## Tuning the volume per atom of Ru (hcp) by biaxial strain in the (0001) plane

At which biaxial strain in the (0001) plane does the volume per atom of Ru (hcp) reach 13.828 Å³, within 0.020 Å³? We answered this with calculations using r2SCAN in VASP 6.6.1. The available runs are restricted to 0, +0.75, +1.5 and +2.25 %, and intermediate settings were not computed.

We started at 0 %, which gives 13.545 Å³.

It is known that stretching a crystal usually gives it more volume. As the value so far is too low, the search turned to +0.75 %, where the result was 13.684 Å³.

From a straight line through the two latest points, the target should lie at about +1.53 %. The closest setting, +1.5 %, gives 13.829 Å³.

The target, 13.828 Å³, is thus reached within the tolerance after three runs, and the search ends.